# Adjusting biaxial strain in the (0001) plane to reach a target maximum zone-centre phonon frequency without LO shift for Cu (hcp)

Question: at which biaxial strain in the (0001) plane does the maximum zone-centre phonon frequency without LO shift of Cu (hcp) reach 270 cm⁻¹, within 1 cm⁻¹? Answered with PBEsol calculations in SIESTA. Only the settings 0, +1.5, +3 and +4.5 % are open for runs.

The first run, at 0 %, gives 277 cm⁻¹. The first run used a setting at one end of the available range, and its value came out too high. Only settings on one side remain, so the next run uses +1.5 %. It gives 273 cm⁻¹. Drawing a straight line through the last two results gives about +2.6 %. +3 % is the nearest setting and yields 270 cm⁻¹. That is near enough to 270 cm⁻¹, so the search ends after three runs.